This search looks for the biaxial strain in the (0001) plane that gives SrCaNCl (R3m) a mean nearest-neighbour distance of 2.6231 Å. The tolerance is 0.0020 Å. Each run uses PBEsol in SIESTA. The search is limited to 0, +1.2, +2.4 and +3.6 %. Runs cannot be made at any other setting.

The opening run uses 0 %. It yields 2.6068 Å. The value so far is too low. It is known that stretching a crystal usually moves its atoms apart. The next setting is therefore +1.2 %. It gives 2.6232 Å.

That is close enough to 2.6231 Å. No further runs are needed. By interpolation, the setting for exactly 2.6231 Å is about +1.19 %.